The question here is at which biaxial strain in the (111) plane the volume per atom of BP (zinc blende) reaches 11.516 Å³, within 0.040 Å³. We'll answer it with PET-OMAD-S calculations in UPET. Keep in mind that the choices are -4.5, -3, -1.5 and 0 %. We can't do a run at any other setting.

First try: −1.5 %, which gives 11.247 Å³.

We know that stretching a crystal usually gives it more volume. With the current value too low, the sensible next step is 0 %, and that gives 11.537 Å³. This is close enough to 11.516 Å³, within the tolerance, so the search is done after two runs.